The aim is to find the share of Ag replaced by Cu at which the mean nearest-neighbour distance of Ag (fcc) reaches 2.6615 Å within 0.0200 Å. Each run uses EAM in LAMMPS. Only the settings 0, 25, 62.5, 75 and 100 % are available for calculation.

Starting at 0 %, the result is 2.8921 Å. At the starting setting, which lies at one end of the range, the value came out too high. All remaining candidates lie on one side of this setting. Of these, 62.5 % was run next. Its result is 2.7033 Å. The last two runs, joined by a straight line, point to about 76 %. The closest available setting, 75 %, gives 2.6575 Å. The target is met within the tolerance. The search ends with this run.